This entry seeks a crystal with a formation energy of −1.414 eV/atom, within 0.080 eV/atom, among 8 crystals that contain zirconium. Each candidate is calculated in turn with PBEsol, using VASP. The following table gives, for each candidate, the mean nearest-neighbour distance as found in earlier calculations.

```
candidate,structure,mean nearest-neighbour distance (Å)
SrCa2Zr2Nb2O12,R-3m,2.1059
CaZr2ZnO6,P4/mmm,2.2067
Zr2CdPbS6,Pmm2,2.4953
Zr3SiGe2N8,Pm,1.8771
ZrCoRuSi2,I-4m2,2.4225
ZrTa2NiSi4,Pm,2.4097
ZrVS4,Pc,2.3975
SrZr3Pb2O9,Amm2,2.1135
```

The choice is guided by earlier results for crystals that contain zirconium, in which a larger mean nearest-neighbour distance is mostly accompanied by a higher formation energy.

1. Starting with SrCa2Zr2Nb2O12, one obtains −3.110 eV/atom.
2. The value lies below the target, so ZrTa2NiSi4, whose mean nearest-neighbour distance of 2.4097 Å is larger, is calculated next, giving −0.504 eV/atom.
3. The value lies above the target, so CaZr2ZnO6, whose mean nearest-neighbour distance of 2.2067 Å is smaller, is calculated next, giving −2.586 eV/atom.
4. With the result below the target, ZrVS4 follows, having a mean nearest-neighbour distance of 2.3975 Å, which is larger. Its result is −1.075 eV/atom.

The search ended without a match. On the results so far and the rule that guided the search, the wanted crystal should have a mean nearest-neighbour distance between 2.2067 Å and 2.3975 Å, but none of the untried candidates falls within that range. The closest result was that of ZrVS4, at −1.075 eV/atom.